At what biaxial strain in the (0001) plane does the Fermi velocity of FeSe (NiAs type) come to 2.79 ×10⁵ m/s, give or take 0.01 ×10⁵ m/s? This search answers the question with LDA calculations run in SIESTA. The crystal structures used here had been relaxed beforehand with PBE. Runs are available at -1.5, -0.75, 0, +0.75 and +1.5 % and at no other settings.

The search opens with a run at −1.5 %, which gives 2.72 ×10⁵ m/s. With the starting setting at the edge of what is available and its result below the target, the search can only proceed in one direction. It moves to −0.75 %, where the calculation returns 2.79 ×10⁵ m/s. This is within the tolerance, so the search is complete.